The aim is to find the strain along [100] under uniaxial stress at which GaAlP2 (P-4m2) has a mean nearest-neighbour distance of 2.3648 Å, to within 0.0002 Å. Calculations use WC in ABINIT. The available runs cover -1.5, 0, +1.5 and +3 % and no other settings.

Starting from 0 %, the calculation returns 2.3636 Å. The current result is too low, and stretching a crystal usually moves its atoms apart. The search accordingly continues with +1.5 % and obtains 2.3649 Å. The result is close enough to 2.3648 Å, and no further runs are needed. The runs suggest that exactly 2.3648 Å corresponds to about +1.38 %.